We want a density of 7.619 g/cm³ for ZrInC2 (P2/m), within 0.200 g/cm³. The setting to change is the share of Zr replaced by Hf. All runs are PET-OMAD-S calculations in UPET. Only a fixed set of settings can be used. These are 0, 33.3, 66.7 and 100 %.

We start at 33.3 %. The result is 8.214 g/cm³.

We are above the target. To find the direction, we also run at 0 %. This gives 7.241 g/cm³. No setting meets the target. The target of 7.619 g/cm³ lies between the results for 0 % and 33.3 %, which are neighbours. Neither result is within the tolerance. The closest is 0 %, with 7.241 g/cm³. A straight line between the two results reaches 7.619 g/cm³ at about 13 %.